Search for the strain along [110] under uniaxial stress that gives Si (diamond) the wanted volume per atom

Here the question is at what strain along [110] under uniaxial stress the volume per atom of Si (diamond) comes to 19.94 Å³ within 0.01 Å³, and it is answered by spline MEAM calculations run in LAMMPS 22 Jul 2025. Runs are restricted to -0.8, 0, +0.8 and +1.6 %.

Starting at 0 %, the calculation yields 20.02 Å³.

Given that stretching a crystal usually gives it more volume, and that the value so far is too high, the next setting is -0.8 %. It gives 19.94 Å³.

This lies within the tolerance, so the search ends here.